### Selecting from crystals that contain silicon by electronic permittivity

The question is this. Which of 13 crystals that contain silicon has an electronic permittivity of 5.43, within 0.20? The electronic permittivity is calculated for one candidate at a time, with r2SCAN in the unnamed code.

The table below gives the minimum direct gap of each candidate, taken from earlier calculations.

```
candidate          structure  minimum direct gap (eV)
Cd2SiSnP4                I-4                    1.577
HfSiO4                 F-43m                    5.351
ZrSi3Ge2N8                Cc                    3.463
Si3Ge2SnN8                Cc                    3.350
SiS2                   I-42d                    3.699
Si2GeSn3N8                Cm                    1.604
Li2SiF6                 P321                    9.581
SiC              zinc blende                    5.048
SiS2                  P3_221                    3.021
SiPbO3      cubic perovskite                    3.749
SiC                   P6_3mc                    3.776
Si2N2O                Cmc2_1                    5.611
SiSe2                 P3_221                    2.190
```

Earlier results suggest a rule that holds for crystals that contain silicon. Where the minimum direct gap is larger, the electronic permittivity is mostly lower. We follow this rule in choosing candidates.

The starting candidate is Si2GeSn3N8. The value obtained is 6.34. The value is too high. A larger minimum direct gap is called for, so SiSe2 comes next (2.190 eV). The result is 6.70. This result for SiSe2 runs against the rule of thumb. Other factors besides the minimum direct gap play a part. The search proceeds. Since the value is too high, we choose ZrSi3Ge2N8, whose minimum direct gap is larger at 3.463 eV. Its result is 4.75. A straight line through the last two results puts the target at a minimum direct gap of about 3.019 eV. Of the remaining candidates, SiS2 (P3_221) comes nearest, at 3.021 eV. It gives 5.39. This is the crystal we were looking for.